Finding the biaxial strain in the (001) plane that gives K2AlAgCl6 (Fm-3m) a chosen mean nearest-neighbour distance

Let me now determine at which biaxial strain in the (001) plane the mean nearest-neighbour distance of K2AlAgCl6 (Fm-3m) equals 2.5989 Å to within 0.0003 Å. I calculate it with PET-MAD-S 1.6+D3(BJ), running UPET. For this question I work with the settings -0.8, 0, +0.8 and +1.6 % only, because those are the ones at which a run can be done.

To start, I take +1.6 % and get 2.5997 Å.
I have a value that is too high. Because stretching a crystal usually moves its atoms apart, the next setting to try is 0 %, and it yields 2.5981 Å.
A linear estimate based on the last two runs points to about +0.80 %. At +0.8 %, the nearest available setting, the result is 2.5990 Å.
That is within the tolerance, so I stop here.